### Screening crystals of space group I422 by elastic constant C11

The aim is to identify, among 15 crystals of space group I422, a crystal with an elastic constant C11 of 161.2 GPa within 7.0 GPa, calculating the elastic constant C11 of one candidate after another with PET-OMAD-S in UPET 0.3.1.

Earlier calculations have already provided the formation energy of every candidate, summarised in the table that follows.

| candidate | formation energy (eV/atom) |
|---|---|
| Na4MgCd | 0.023 |
| Ta4BC | −0.380 |
| Al4CuIr | −0.416 |
| Na4MgAg | 0.047 |
| Al4CuAu | −0.203 |
| AuRhPb4 | −0.048 |
| PtRhPb4 | −0.100 |
| ZnAl4Cu | −0.059 |
| Na4MgCu | 0.166 |
| In4CuAg | −0.019 |
| Hf4ZnSi | −0.468 |
| ZnAl4Pd | −0.289 |
| HgRhPb4 | 0.012 |
| KNaAl2Te4 | −0.697 |
| ZnAl4Pt | −0.361 |

The choice is guided by earlier results for crystals of space group I422, in which the elastic constant C11 mostly falls as the formation energy rises. Starting with Na4MgCd, the calculation gives 15.0 GPa. Since the result lies below the target, the next candidate should have a lower formation energy. The crystal ZnAl4Pd, with −0.289 eV/atom, gives 142.8 GPa. Following a straight line through the last two results, the target should lie at a formation energy of about −0.334 eV/atom. The nearest candidate still available is ZnAl4Pt, with −0.361 eV/atom, and it gives 156.9 GPa. This result lies within the tolerance, and the crystal is the one sought.